For WB (Cmcm), which pressure brings the Fermi velocity to 7.42 ×10⁵ m/s, within 0.02 ×10⁵ m/s? We calculate it with r2SCAN, using VASP 6.6.1. Any run has to use one of 0, 5, 10 and 20 GPa. Settings in between are not available.

We start at 0 GPa and get 7.02 ×10⁵ m/s.

The first run used a setting at the end of the range. Its result was too low. Only settings on one side remain. The next run uses 10 GPa. It gives 7.23 ×10⁵ m/s.

From the last two runs, a straight line gives about 19.0 GPa. Closest available is 20 GPa, which gives 7.42 ×10⁵ m/s.

The result matches 7.42 ×10⁵ m/s within the tolerance, which ends the search after three runs.